Among 13 crystals of three elements, a crystal with an elastic constant C33 of 459.8 GPa (tolerance 20.0 GPa) is sought. Each candidate is calculated separately with PET-OMat-S in UPET. The volume per atom of each candidate, known from earlier calculations, is listed below.

```
candidate  structure  volume per atom (Å³)
Cu2Ag7Sn3       P3m1                 19.09
NiRuSi2       P4/mmm                 12.01
AlBiO3           R3c                 11.39
V5MoN6         P-6m2                  8.88
Zn7Se3S4         R3m                 21.65
ZrSiS4          R-3m                 18.10
AlNi2Cu2        R-3m                 11.86
CdCoO2        P4/mmm                 12.03
Sc2BN3         P-3m1                  9.48
La2CuAg       P4/mmm                 26.22
ZrSi2N3        P-3m1                  9.47
TlFe3Se3      P6_3/m                 21.83
NaZrS2           R3m                 20.29
```

The choice is guided by earlier results for crystals of three elements: in these, the elastic constant C33 is mostly lower where the volume per atom is larger. Starting with CdCoO2, the calculation yields an elastic constant C33 of 203.0 GPa. To raise the result, V5MoN6 is chosen, whose volume per atom is smaller (8.88 Å³). Its value is 846.5 GPa. Assuming a linear relation between the last two points gives 10.77 Å³. The remaining candidate closest to this in volume per atom is AlBiO3 (11.39 Å³). Its value is 212.7 GPa. From a linear estimate, the target corresponds to a volume per atom near 10.41 Å³. Sc2BN3, with 9.48 Å³, is the nearest remaining choice and gives 458.4 GPa. This crystal meets the criterion, which concludes the search.